The question is at which pressure the lattice parameter a of AlIn7As6P2 (Pm) reaches 8.4108 Å, within 0.0100 Å. Calculations with PBE in VASP provide the answer. Calculations are available only at 0, 2, 4 and 6 GPa, so the search is confined to these settings.

At 0 GPa, the initial run yields 8.6040 Å. It is known that pressure usually shortens the lattice parameters. As the result so far was too high, the search continued with 2 GPa, yielding 8.4976 Å.

According to a linear estimate from the last two runs, the target lies near 3.6 GPa. At 4 GPa, the nearest setting available, the calculation yields 8.4142 Å. That result falls within the tolerance, which brought the search to an end.